We calculate the density of states near the Fermi level of 11 films with (001) faces that contain tantalum with PBE in CP2K, one candidate at a time, until one comes within 0.02 states/eV per atom of 0.97 states/eV per atom.

From earlier calculations, the mean nearest-neighbour distance of every candidate is already known:

| candidate | crystal structure | film | mean nearest-neighbour distance (Å) |
|---|---|---|---|
| Ta2NbC3(001) | Immm | 9.5 Å | 2.1660 |
| TiTa2C3(001) | Immm | 9.4 Å | 2.1548 |
| TaNb2CN2(001) | Immm | 14.0 Å | 2.1536 |
| Ta3In(001) | – | 13 Å, In at the surface | 2.8566 |
| TaW2(001) | Fmmm | 20.3 Å | 2.7369 |
| TaW2Si2Ge(001) | – | 12 Å, Ta at the surface | 2.6325 |
| Ta3Si5Ge(001) | – | 13 Å, Si at the surface | 2.5683 |
| Ta3Si3GeSn2(001) | – | 13 Å, Sn at the surface | 2.6526 |
| TiTaSi4(001) | P2/c | 8.3 Å | 2.5240 |
| Ta(001) | bcc | 13.3 Å | 2.8068 |
| Ta2W4Mo3(001) | – | 14 Å, Ta at the surface | 2.7229 |

Earlier results for films with (001) faces that contain tantalum show that those with a larger mean nearest-neighbour distance mostly have a higher density of states near the Fermi level. This guides which candidate to try next.

To begin, we calculate Ta2W4Mo3(001) and obtain 0.91 states/eV per atom. Too low, so we pick a candidate with a larger mean nearest-neighbour distance. Ta(001) has 2.8068 Å and gives 0.97 states/eV per atom. The result lies within the tolerance, which makes this crystal the answer.